The task was to find the share of Si replaced by Ge that brought the Poisson's ratio of WSi2 (I4/mmm) to 0.1661, within 0.0006. Each run was an HSE06 calculation done in the unnamed code. We could only run calculations at 0, 25, 50, 75 and 100 %, so we limited the search to these settings.

As a starting point we chose 0 %. The result was 0.1567. We had started at one end of the range, and the result there was already too low. Because no setting lay further out on that side, the search could only continue in the other direction. The next run used 50 % and returned 0.1621. The last step went the right way but not far enough. We moved further, to 100 %, and got 0.1694. A linear estimate from the last two runs put the target near 77 %. We used 75 %, the closest setting we could take, and obtained 0.1663. The value lay within the tolerance, and the search was complete after four runs.